Our target is a Fermi velocity of 4.59 ×10⁵ m/s for WSiGe (I4mm), within 0.01 ×10⁵ m/s, and the setting to vary is the biaxial strain in the (001) plane. Each run is a PBE calculation in SIESTA 5.4.2. The choice is limited, as the calculations can be carried out only at 0, +0.5, +1 and +1.5 %.

We begin at 0 %, which yields 4.71 ×10⁵ m/s. The search began at an extreme setting, and the result came out too high. That leaves settings on one side only. Trying +1 % next gives 4.63 ×10⁵ m/s.

The linear estimate from the two latest runs is about +1.50 %. Running at +1.5 %, the nearest possible setting, gives 4.59 ×10⁵ m/s. The result is within the tolerance, so the search finishes after three runs.